The task is to pick out, from 13 films with (110) faces that contain selenium, one that has an ionisation energy of 6.1 eV within 0.1 eV. We calculate the ionisation energy for a single candidate at a time with PBE, run in GPAW 26.7.0. For each candidate we also know the mean nearest-neighbour distance from previous calculations. These values are collected in the following table.

| candidate | crystal structure | film | mean nearest-neighbour distance (Å) |
|---|---|---|---|
| GeSe2(110) | I-42d | 8.5 Å | 2.3180 |
| ZnSe(110) | zinc blende | 12.0 Å | 2.4408 |
| Hg3TeSe2(110) | – | 7 Å, Se at the surface | 2.7265 |
| MgSe(110) | rock salt | 11.7 Å | 2.6284 |
| CdSe(110) | zinc blende | 8.7 Å | 2.6224 |
| GaAgSe2(110) | I-42d | 6.4 Å | 2.4495 |
| Cd7Se2S5(110) | – | 15 Å, Se at the surface | 2.5449 |
| GePbSe2(110) | P4/mmm | 9.0 Å | 2.8477 |
| BaSe(110) | rock salt | 14.1 Å | 3.2219 |
| Zn3TeSe2(110) | – | 12 Å, Te at the surface | 2.4667 |
| NaLiSe(110) | – | 10 Å, Li at the surface | 2.7384 |
| PbSe(110) | rock salt | 19.8 Å | 2.9843 |
| GaCuSe2(110) | I-42d | 10.0 Å | 2.4050 |

Earlier results for films with (110) faces that contain selenium show that those with a larger mean nearest-neighbour distance mostly have a lower ionisation energy, and we can use this to guide our choice.

1. To get started, we calculate MgSe(110) and obtain 5.0 eV.
2. That falls short of the target, so we move to a smaller mean nearest-neighbour distance and calculate GeSe2(110) (2.3180 Å). The result is 6.1 eV.

At 6.1 eV, GeSe2(110) meets the target, and we reached it after two runs.